Which of 11 crystals of two elements has a Young's modulus of 156.14 GPa, within 7.00 GPa? I calculated the Young's modulus with PET-OMat-S in UPET, one candidate at a time.

For each candidate, the volume per atom is known from earlier calculations. Here are the values.

| candidate | volume per atom (Å³) |
|---|---|
| AgI (zinc blende) | 36.4 |
| CuPt3 (Cu3Au type) | 14.7 |
| CdO (wurtzite) | 17.1 |
| PtRh7 (Fmm2) | 14.3 |
| MnFe3 (R-3m) | 11.2 |
| Cu5Pt (Pmmm) | 12.5 |
| AlCo3 (Cu3Au type) | 11.4 |
| V3Mn (Cmmm) | 12.7 |
| LiMg (CsCl type) | 20.1 |
| GaRu3 (Fm-3m) | 14.2 |
| Cu3Pd7 (C2) | 14.4 |

Among crystals of two elements, earlier results suggest that a larger volume per atom mostly goes with a lower Young's modulus. That gave me a way to choose.

I started with CdO, which gives 61.99 GPa.

Falling short of the target, I turned to a crystal with a smaller volume per atom, MnFe3 at 11.2 Å³. It gives 212.21 GPa.

Drawing a straight line through the last two results, I expect the target near a volume per atom of 13.4 Å³. The closest candidate left is V3Mn, at 12.7 Å³, which gives 149.99 GPa.

So this is the crystal the search was meant to find.